### Finding the pressure at which PbTiO3 (cubic perovskite) reaches a target density

The aim was to find the pressure that brings the density of PbTiO3 (cubic perovskite) to 8.69 g/cm³, within a tolerance of 0.10 g/cm³, on the basis of PBE calculations carried out in the unnamed code. Runs can be carried out only at -2, -1, 0, 3, 15, 30, 50, 75 and 100 GPa, with no intermediate settings.

The first run, at −2 GPa, gives 7.97 g/cm³.

So far the value is too low. It is known that pressure raises the density, and the search therefore continues with 3 GPa, for which we obtain 8.20 g/cm³.

A straight line through the last two runs reaches the target at about 13.7 GPa. The nearest available setting is 15 GPa, which gives 8.68 g/cm³.

Since this is within the tolerance, the search is complete after three runs.